The biaxial strain in the (001) plane that gives Al2SbAs (P-4m2) a chosen volume per atom

Task: find the biaxial strain in the (001) plane at which the volume per atom of Al2SbAs (P-4m2) reaches 26.29 Å³, within 0.05 Å³. Calculations with PBEsol in VASP answer this. At -2, -1, 0, +1 and +2 % a run is possible, and at no other setting.

Starting at 0 % yields 26.00 Å³. The value so far is too low. Since stretching a crystal usually gives it more volume, the next setting is +2 %. It gives 26.50 Å³. The last two results, joined by a straight line, point to about +1.2 %. At +1 %, the closest setting, the value is 26.26 Å³. Close enough to 26.29 Å³. The search stops after three runs.

Below, each run from the text above appears in sequence.

| strain (%) | volume per atom (Å³) |
|---|---|
| 0 | 26.00 |
| 2 | 26.50 |
| 1 | 26.26 |